Problem: determine the biaxial strain in the (001) plane that gives CaCrO4 (I4_1/amd) an in-plane stress of -1.8 GPa ± 0.2 GPa. Method: revPBE, as run in SIESTA 5.4.2. For this question, the available settings are -1.5, -0.75, +0.75 and +1.5 % only.

A first calculation at +1.5 % gives 1.3 GPa. Result so far: too high. Physical basis for the next step: more stretching needs more tensile stress. Next setting: -0.75 %, giving -0.8 GPa. A linear estimate gives about -1.82 %. The next run uses the nearest available setting, -1.5 %, and yields -1.7 GPa. This is within the tolerance, so the search ends.